**Adjusting the pressure to set the elastic constant C11 of BaS (rock salt)**

We sought the pressure at which the elastic constant C11 of BaS (rock salt) reaches 121.1 GPa, within 0.8 GPa, using PBEsol calculations in VASP 6.6.1. Runs can be carried out only at 0, 0.5, 1 and 1.5 GPa, with no intermediate settings.

Starting at 0 GPa, we obtain 104.6 GPa. With the first run placed at one end of the range of settings and its result too low, all remaining candidates lie on a single side. Among them, 0.5 GPa comes next, and it gives 110.2 GPa. From a straight line through the last two points, the target should lie at roughly 1.47 GPa. The run at 1.5 GPa, the nearest setting available, yields 121.0 GPa. This value is within the tolerance, so the search ends after three runs.